This search looks for the pressure at which the change in volume per atom of K3NaCr2O8 (P-3m1) hits -5.38 % to within 0.60 %, using r2SCAN as implemented in VASP 6.6.1. Runs are possible only at 1.5, 3, 4.5 and 6 GPa.

Starting point: 3 GPa, which gives -6.91 %.

We are below the target and do not yet know which way to move. So the next run is at 4.5 GPa, which gives -9.46 %.

A straight line through the last two runs reaches the target at about 2.1 GPa. The nearest setting we can use is 1.5 GPa, and it gives -3.82 %.

The search ends without a match. The target of -5.38 % lies between the results for 1.5 GPa and 3 GPa, which are neighbouring settings, but neither result is within the tolerance. The closer one is 3 GPa, with -6.91 %. A straight line between the two results reaches the target at about 2.3 GPa.